Using PET-OMAD-S in UPET 0.3.1, we searched for the biaxial strain in the (001) plane that brings the mean nearest-neighbour distance of ZrO2 (P2_1/c) to 2.10 Å, with a tolerance of 0.01 Å. Only the settings -3, -1.5, 0, +1.5 and +3 % were available for runs, and no values between them have been computed.

We began at 0 % and obtained 2.08 Å.

Since stretching a crystal usually moves its atoms apart, and the value found so far was too low, the search shifted to +1.5 %, where the result was 2.10 Å. Since this is within the tolerance, the search was complete.